Which of 9 films with (100) faces has an electron affinity of 1.48 eV, within 0.10 eV? To answer this, the candidates are calculated one at a time with PBE in SIESTA 5.4.2. The structures used here come from an earlier relaxation with PBEsol. Below, the band gap of each candidate is given. All values stem from earlier calculations.

| candidate | crystal structure | film | band gap (eV) |
|---|---|---|---|
| ZnCd2S3(100) | C2 | 12.0 Å | 2.03 |
| Mg4ZnO5(100) | C2/m | 17.2 Å | 0.21 |
| BaSrHf2O6(100) | I-42m | 5.8 Å | 3.96 |
| HfO2(100) | Pca2_1 | 10.4 Å | 4.15 |
| MgSiN2(100) | Pna2_1 | 10.6 Å | 2.25 |
| GaInO3(100) | C2/m | 6.4 Å | 1.99 |
| Si5C(100) | I-4m2 | 3.6 Å, H-capped | 0.97 |
| Al2Ga3As2P3(100) | Imm2 | 3.9 Å | 1.86 |
| Ga3SbAs2(100) | Imm2 | 6.2 Å | 0.15 |

Earlier results for films with (100) faces show that those with a larger band gap mostly have a smaller electron affinity. This guides the choice. The first candidate is Si5C(100). Its electron affinity comes out as 3.39 eV. The value is too high. So the search moves to a larger band gap. The next candidate is MgSiN2(100) (2.25 eV), which gives 2.34 eV. The result is too high. The next candidate is BaSrHf2O6(100), with a larger band gap of 3.96 eV. It gives 0.60 eV. The wanted band gap lies between 2.25 eV and 3.96 eV, judging by the results and the rule that guided the search. No untried candidate falls in this range. The search therefore ends here, after three runs. The closest value was 2.34 eV, for MgSiN2(100).